The question was at which share of Zr replaced by Ti the lattice parameter a of YZr2Hf (Pmm2) would come to 3.146 Å, with a tolerance of 0.007 Å. Calculations with AM05 in SIESTA were used to answer it. The available settings were 0, 25, 50, 75 and 100 %, and no runs were made at other values.

The first run, at 0 %, gave 3.250 Å. The opening run sat at one end of the range of settings, and its result was too high. That left settings on one side only, and the run at 50 % that followed gave 3.174 Å.

The last two runs, joined by a straight line, pointed to about 68 %. The next run was therefore made at 75 %, the nearest available setting, and gave 3.149 Å. This was within the tolerance, and the search ended there.